Tuning Zn2CdSeS2 (P3m1) to a chosen in-plane stress by varying the biaxial strain in the (0001) plane

For Zn2CdSeS2 (P3m1), we look for the biaxial strain in the (0001) plane at which the in-plane stress comes to -2.987 GPa within 0.300 GPa. All runs use PBEsol and are done in VASP. Runs can be done at -2.4, -1.2, +1.2 and +2.4 %, but not at any setting in between or beyond.

A first calculation at +1.2 % yields 1.355 GPa. The value we have is too high, and we know that more stretching needs more tensile stress. That points us to -2.4 %. This run gives -3.012 GPa. This lies within the tolerance, and we stop here after two runs.